The task is to find the share of Co replaced by Ir at which Co9CuAg2 (Pm) has a volume per atom of 11.6 Å³, to within 0.1 Å³. The calculations use PBEsol in the unnamed plane-wave code. Keep in mind that runs exist only for 0, 11.1, 66.7, 77.8 and 100 %, so the answer must be one of these settings.

The first run, at 77.8 %, gives 13.7 Å³.

The value is above the target. One run alone does not show the direction, so we try 100 % next and obtain 14.3 Å³.

The last two results, joined by a straight line, reach the target at about 0 %. Taking the nearest available setting, 0 %, gives 11.6 Å³.

This is within the tolerance, so the search ends here.